The task is to find, among 14 crystals that contain rubidium, one with a minimum direct gap of 8.27 eV within 0.20 eV. Candidates are calculated one by one with HSE06@PBE in GPAW. The geometries used here had been relaxed with PBE.

Known values of the mean atomic mass for all candidates:

```
candidate	mean atomic mass (u)
Rb2TaNbO6 (Fm-3m)	54.1
RbMgF3 (cubic perovskite)	33.4
Rb2TeBr6 (Fm-3m)	86.4
Rb2Mg2BiSb (P4mm)	91.7
Cs2RbYF6 (Fm-3m)	55.4
CsRbPtBr3Cl3 (R3m)	84.4
CsRbI8 (Pc)	123.4
Rb2ZrCl6 (Fm-3m)	52.8
CsRbGeF6 (F-43m)	45.0
RbAu3Se2 (P-3m1)	139.1
RbPbCl3 (cubic perovskite)	79.8
RbLiBi2O4 (C2)	71.8
RbF (P6_3/mmc)	52.2
RbAlO2 (Fd-3m)	36.1
```

Among crystals that contain rubidium, a higher mean atomic mass has mostly gone with a smaller minimum direct gap in earlier results, and the search uses this as a guide.

First comes Rb2Mg2BiSb. Its minimum direct gap is 1.26 eV. The result is too low. A crystal with a lower mean atomic mass follows, RbMgF3 at 33.4 u, and gives 9.29 eV. By a linear estimate, the target lies at a mean atomic mass of about 40.8 u. The next candidate is CsRbGeF6, nearest at 45.0 u, with a result of 8.25 eV. This crystal meets the target of 8.27 eV within the tolerance and is the one that was looked for.